With HSE06 in VASP 6.6.1, the ionisation energy of 12 films with (111) faces is calculated in turn to find one within 0.2 eV of 9.5 eV. All structures had first been relaxed, using PBEsol.

Earlier calculations supply the following values of band gap:

```
candidate      crystal structure                               film  band gap (eV)
Cs2TiCl6(111)              Fm-3m                             17.6 Å          3.694
Sr3H2F4(111)                   –             10 Å, H at the surface          5.393
Cu2O(111)                  Pn-3m                              4.9 Å          2.045
C(111)                   diamond                   12.3 Å, H-capped          3.324
SrF2(111)               fluorite                             13.3 Å          8.250
CaF2(111)               fluorite                              6.2 Å          8.471
Ge3Br(111)                     –  10 Å, H-capped, Br at the surface          0.961
CeO2(111)               fluorite                             12.5 Å          3.530
Si3H(111)                      –    9 Å, H-capped, H at the surface          1.789
Ge3F(111)                      –   10 Å, H-capped, F at the surface          0.931
Si(111)                  diamond                   12.6 Å, H-capped          1.604
Ge4Br(111)                     –  13 Å, H-capped, Br at the surface          0.906
```

For films with (111) faces, earlier results link a larger band gap to a higher ionisation energy in most cases, which guides the choice of candidate.

Calculated first, Sr3H2F4(111) gives 6.4 eV. That is too low, so a crystal with a larger band gap comes next: CaF2(111), with 8.471 eV. It gives 9.6 eV. This is the crystal that was looked for, and the search ends.